Searching crystals that contain lithium for a target maximum zone-centre phonon frequency without LO shift

In this example we had 13 crystals that contain lithium and wanted to find one with a maximum zone-centre phonon frequency without LO shift of 419 cm⁻¹, within 10 cm⁻¹. We calculated the maximum zone-centre phonon frequency without LO shift with PBE in SIESTA 5.4.2, one candidate at a time. The following table shows the mean nearest-neighbour distance for each candidate, taken from earlier calculations.

| candidate | mean nearest-neighbour distance (Å) |
|---|---|
| LiHgO (P4/mmm) | 2.169 |
| Li6CS (P-6m2) | 2.186 |
| LiHg (CsCl type) | 2.819 |
| Li3AuI4 (I4/mmm) | 3.016 |
| Ca2LiGe (F-43m) | 3.170 |
| Li2LaGa (Heusler) | 2.995 |
| Li3Cu (Cu3Au type) | 2.775 |
| Li6AsP (P4/mmm) | 2.727 |
| K2LiSb (Cmcm) | 3.157 |
| Ca4Li2CdHg (R-3m) | 3.257 |
| Li2La (P6/mmm) | 3.145 |
| LiAgO (P4/mmm) | 2.110 |
| Li6SeC (P-6m2) | 2.211 |

Among crystals that contain lithium, a larger mean nearest-neighbour distance had mostly gone together with a lower maximum zone-centre phonon frequency without LO shift in earlier results. This pattern helped us decide which candidate to try.

We began with LiHg and obtained a maximum zone-centre phonon frequency without LO shift of 290 cm⁻¹.

This was too low, so next we chose a crystal with a smaller mean nearest-neighbour distance: Li6SeC, whose mean nearest-neighbour distance is 2.211 Å. It gave 532 cm⁻¹.

We were above the target. Following the rule of thumb, we tried Li6AsP, whose mean nearest-neighbour distance of 2.727 Å is larger. The result was 457 cm⁻¹.

Since the value was too high, the next candidate needed a larger mean nearest-neighbour distance. We took Li3Cu (2.775 Å), which gave 454 cm⁻¹.

After four runs, the search ended without finding the crystal. The results, together with the rule we followed, put its mean nearest-neighbour distance between 2.775 Å and 2.819 Å. None of the remaining candidates lay in that window. The nearest value we obtained was 454 cm⁻¹, for Li3Cu.